K2Cd2O3 (P2_1/c), density. Want 4.23 g/cm³, within 0.02 g/cm³. Will scan share of Cd replaced by Zn. MACE-MPA-0 calculations in MACE. Settings are limited to 0, 25, 75 and 100 %. Other values cannot be run.

First calculation at 75 % gives 4.01 g/cm³.

Too low. Probe at 25 % to find the direction. It gives 4.22 g/cm³. Close enough to 4.23 g/cm³. Search done after two runs.